**Maximum gap near the Fermi level of point defects in crystals that contain aluminium: locating a target value**

Among 12 point defects in crystals that contain aluminium, we look for one with a maximum gap near the Fermi level of 4.674 eV, to within 0.200 eV. Candidates are calculated one after another with r2SCAN+D3(BJ) in the unnamed plane-wave code.

The table gives the change in volume per atom of the candidates, taken from earlier calculations.

| candidate | crystal structure | defect | change in volume (%) |
|---|---|---|---|
| AlN | wurtzite | Sb-doped, cell of 72 atoms | 1.66 |
| AlCuSe2 | I-42d | S-doped, cell of 32 atoms | -1.02 |
| YAlO3 | R32 | Zn-doped, cell of 40 atoms | 1.51 |
| Al2O3 | R-3c | Ag-doped, cell of 70 atoms | 1.60 |
| Al4Bi2O9 | Pbam | S-doped, cell of 30 atoms | 4.03 |
| Y3Al2GaIn2N8 | Cm | Zr-doped, cell of 32 atoms | -1.73 |
| YSc3AlN5 | R3m | O-doped, cell of 30 atoms | -0.54 |
| Al2In2Sb3As | Pm | Ge-doped, cell of 32 atoms | 0.10 |
| Al8Se5S3 | P3m1 | Sn-doped, cell of 48 atoms | -0.01 |
| AlGa3O6 | R3 | Zn-doped, cell of 40 atoms | 0.41 |
| AlGaO3 | R-3 | 12.5% Zn | 1.23 |
| Al4As3P | Amm2 | Hg-doped, cell of 64 atoms | 0.60 |

Within point defects in crystals that contain aluminium, earlier results show that candidates with a larger change in volume per atom mostly have a larger maximum gap near the Fermi level. The next candidate is chosen accordingly.

We start with AlGaO3 with 12.5% Zn. The result is 4.457 eV.

The last result is too low, so the next candidate has a larger change in volume per atom: Zn-doped YAlO3, with 1.51 %. It gives 4.709 eV.

This is the crystal that was looked for. The search took two runs.